Which biaxial strain in the (0001) plane gives GaP (wurtzite) a density of 4.10 g/cm³, within 0.01 g/cm³? Each run is a PBE calculation in ABINIT. Calculations can be done at -1.5, -1, -0.5 and 0 % only.

Initial setting 0 % gives 4.00 g/cm³. Current value: too low. It is known that stretching a crystal usually lowers its density. This points to -1 % as the next setting, and it gives 4.07 g/cm³.

On a straight line through the last two runs, the target falls at about -1.43 %. The run at -1.5 %, closest to that, gives 4.10 g/cm³. This is within the tolerance, so the search ends.